Which of these 11 crystals that contain nitrogen has a formation energy of -0.85 eV/atom, give or take 0.03 eV/atom? One candidate at a time, r2SCAN+D3(BJ) calculations in the unnamed code answer that. For each candidate, the mean nearest-neighbour distance is available from earlier calculations:

| candidate | structure | mean nearest-neighbour distance (Å) |
|---|---|---|
| ScB3N4 | Imm2 | 1.516 |
| H4C9N2O | C2/m | 1.201 |
| Al2PN | Ima2 | 2.028 |
| In3B5N8 | P3m1 | 1.798 |
| H3C4S2NO | P-1 | 1.294 |
| Ga2InN3 | Cmc2_1 | 1.977 |
| Sc3B5N8 | P3m1 | 1.756 |
| Ba6GaN5 | P6_3/mcm | 2.458 |
| B2AsN | Amm2 | 1.607 |
| Zn2GeSnN4 | Pc | 1.923 |
| TeH4CN2 | P2_1/c | 1.188 |

Going by earlier results for crystals that contain nitrogen, those with a larger mean nearest-neighbour distance mostly have a lower formation energy. This guides which one to try. I began with Sc3B5N8 and got a formation energy of -0.51 eV/atom. With the last result too high, Al2PN follows (mean nearest-neighbour distance 2.028 Å, which is larger), and it gives -0.85 eV/atom. Close enough: this is the crystal that was wanted.